I want the biaxial strain in the (001) plane that brings the refractive index of BaSrTi2O6 (Cm) to 2.218, within 0.008, and I find it through r2SCAN calculations in the unnamed code. The available settings are 0, +1.5, +3 and +4.5 %. I cannot run the calculation at any other value.

The run at 0 % comes first and gives 2.318.

Because the first run, at the end of the range, gave a value that was too high, I could only move in one direction. I chose +3 % and obtained 2.241.

The straight line through the last two results crosses the target at about +3.9 %. At the nearest setting, +4.5 %, I get 2.199.

Neither +3 % nor +4.5 % is close enough, although the target of 2.218 lies between their results and no setting sits between them. The better of the two is +4.5 % at 2.199. Drawing a straight line between the two results, I estimate about +3.8 %.

For reference, here are all the runs from this workflow in the order in which they were carried out.

```
strain (%)  long-wavelength refractive index
0                                      2.318
3                                      2.241
4.5                                    2.199
```